The band gap of B3AsP2 (Pmm2) is to be brought to 1.00 eV, within 0.01 eV, by adjusting the pressure. All runs use PBEsol in PySCF. The runs were restricted to 0, 4, 8 and 16 GPa, and no other settings can be evaluated.

At 8 GPa, the initial calculation yields 0.98 eV.

The value falls short of the target, and one run alone does not indicate the direction of change. A second run at 4 GPa yields 1.01 eV.

This meets the target within the tolerance. The search concludes after two runs.

An interpolation between the runs places the exact value of 1.00 eV at approximately 5.33 GPa.